### Ge (P6_3/mmc): maximum zone-centre phonon frequency without LO shift against biaxial strain in the (10-10) plane

Which biaxial strain in the (10-10) plane brings the maximum zone-centre phonon frequency without LO shift of Ge (P6_3/mmc) to 265.06 cm⁻¹, within 0.50 cm⁻¹? MACE-MPA-0 calculations in MACE 0.3.16 give the answer. Settings are limited to 0, +0.75, +1.5 and +2.25 %.

At 0 %, the first run gives 274.83 cm⁻¹.

Because the first run already sits at the end of the available range and its result is too high, the search continues on the one remaining side with +0.75 %, which yields 270.06 cm⁻¹.

Drawing a straight line through the last two results puts the target near +1.54 %. The closest available setting is +1.5 %, which gives 267.11 cm⁻¹.

A straight line through the two latest runs hits the target at about +2.02 %. At +2.25 %, the nearest available setting, the result is 264.83 cm⁻¹.

That is close enough to the target of 265.06 cm⁻¹, and the search stops after four runs.

The runs described above are listed below in the order they were made.

```
strain (%)  max. phonon at Γ, no LO shift (cm⁻¹)
0                                         274.83
0.75                                      270.06
1.5                                       267.11
2.25                                      264.83
```